Which of 13 films with (100) faces that contain ruthenium has a work function of 4.31 eV, within 0.06 eV? We calculate the work function with r2SCAN in VASP, one candidate at a time.

Previous calculations provide the mean nearest-neighbour distance of all candidates, and the following table summarizes them.

```
candidate,crystal structure,film,mean nearest-neighbour distance (Å)
Al2Ru(100),I4/mmm,9.4 Å,2.5484
RuB2(100),Pmmn,7.1 Å,1.8826
Al6CuRu2(100),C2/m,16.7 Å,2.5650
NiRuSi2(100),P2_1,9.1 Å,2.3330
RuO2(100),rutile,8.9 Å,1.9148
NiRuSiGe(100),P2_1,9.4 Å,2.3877
Al3Ni2Ru(100),Cmmm,6.1 Å,2.4729
TiRuO4(100),P-42_1m,9.3 Å,1.8666
Ru2SiGe(100),P2_1,9.5 Å,2.4338
PtRuSiGe(100),P2_1,9.6 Å,2.4787
RuRe3(100),Imm2,4.1 Å,2.5001
RuWO4(100),Cmmm,13.5 Å,1.9190
Al4CuRu(100),I422,8.9 Å,2.5065
```

The choice of the next candidate follows a trend seen in earlier results for films with (100) faces that contain ruthenium: a larger mean nearest-neighbour distance mostly comes with a smaller work function.

1. We take PtRuSiGe(100) first and obtain a work function of 4.62 eV.
2. This result is too high, so we turn to a crystal with a larger mean nearest-neighbour distance: Al6CuRu2(100), whose mean nearest-neighbour distance is 2.5650 Å. It gives 3.99 eV.
3. A linear estimate from the last two results places the target near a mean nearest-neighbour distance of 2.5212 Å. We take Al4CuRu(100), the closest of those left at 2.5065 Å, and obtain 4.40 eV.
4. We are above the target and move to Al2Ru(100), whose mean nearest-neighbour distance of 2.5484 Å is larger. This gives 4.32 eV.

With this crystal the search reaches its goal. It takes four runs in all.